Goal: find the strain along [1-100] under uniaxial stress that gives Sb2Te3 (R-3m) a volume per atom of 31.632 Å³, to within 0.010 Å³. Each run is a MACE-MPA-0+D3(BJ) calculation in MACE. The available settings are -1.6, -0.8, 0, +0.8 and +1.6 %. No other settings can be run.

At 0 %, the first run gives 31.525 Å³.

The current value is too low, and stretching a crystal usually gives it more volume. We therefore try +1.6 % and get 31.635 Å³.

The result meets the tolerance. We stop here.